Among 14 crystals that contain niobium, one with a formation energy of -2.66 eV/atom, within 0.10 eV/atom, is sought. Calculations use PBE in SIESTA, one candidate per run. The candidates, with their known mean atomic mass:

```
candidate            mean atomic mass (u)
NbSbO5 (Cc)                          42.1
Ta3Nb3Ge2 (R32)                     120.9
YNbO4 (P2_1/c)                       41.0
Hf3NbO8 (Amm2)                       63.0
Ba2LaNbSe6 (C2/m)                    98.0
Y2TaNbO8 (P-1)                       48.3
Nb2MnFe (P4/mmm)                     74.1
NbCrW2As2 (P4mm)                    110.4
NaLi3Nb4O12 (R3)                     30.4
Hf3Nb5C8 (Amm2)                      68.5
Ba2SrNb3O9 (P-3m1)                   52.3
TaNb5N6 (P-6m2)                      60.8
TaNbAs2O10 (Pmc2_1)                  41.7
LiNbF6 (R-3)                         26.7
```

For crystals that contain niobium, earlier results link a higher mean atomic mass to a higher formation energy in most cases. This trend guides which candidate comes next.

The search starts with Nb2MnFe: formation energy is -0.08 eV/atom. The result is above target. Next is LiNbF6, with a lower mean atomic mass of 26.7 u, giving -3.24 eV/atom. A straight line through the last two results puts the target at a mean atomic mass of about 35.4 u. Closest among those left is NaLi3Nb4O12 (30.4 u), which gives -2.60 eV/atom. The result lies within the tolerance, so the search stops at this crystal.